This entry finds the share of Cd replaced by Pb at which the volume per atom of CdHgSeS (P3m1) reaches 29.0 Å³, within 0.2 Å³. Calculations with LDA in VASP 6.6.1 supply each value. Runs are possible at 0, 33.3, 66.7 and 100 % only.

The search begins at 100 %, which yields 30.8 Å³.

The first result, from a setting at the end of the range, lies above the target. The remaining settings all lie on one side, and the search picks 66.7 % from them. This run returns 29.1 Å³.

This lies within the tolerance, so the search stops here.